The question: at which pressure does the mean nearest-neighbour distance of SrMnSi2 (I4/mmm) reach 2.621 Å, within 0.004 Å? We answer it with MACE-MPA-0 calculations in MACE. The available settings are 0, 2, 4 and 8 GPa. No other values can be run.

The search begins at 4 GPa, where the value is 2.583 Å. The value so far is too low. Since pressure usually brings the atoms closer together, the next setting is 2 GPa. It gives 2.602 Å. A straight line through the last two runs reaches the target at about 0.0 GPa. The nearest available setting is 0 GPa. It gives 2.623 Å. The result lies within the tolerance, so the search is over.

The table lists all runs described above, in the order they were made.

```
pressure (GPa)  mean nearest-neighbour distance (Å)
4                                             2.583
2                                             2.602
0                                             2.623
```